Task: find the biaxial strain in the (0001) plane at which the mean nearest-neighbour distance of HfSe2 (CdI2 type) reaches 2.6549 Å, within 0.0010 Å. Calculations with PBE+D3(BJ) in GPAW 26.7.0 answer this. Only the following settings are available for runs: -3, -2, -1 and 0 %.

Run 1 is at 0 %: 2.6690 Å. The value is too high. Since stretching a crystal usually moves its atoms apart, the next run uses −1 %, which gives 2.6614 Å. The last two runs, joined by a straight line, meet the target at roughly −1.9 %. The next run is at −2 %: 2.6544 Å. This is close enough to 2.6549 Å. The search is complete.

The following table summarizes each run in the sequence in which it was carried out.

\begin{tabular}{lr}
\hline
strain (\%) & mean nearest-neighbour distance (Å) \\
\hline
0 & 2.6690 \\
-1 & 2.6614 \\
-2 & 2.6544 \\
\hline
\end{tabular}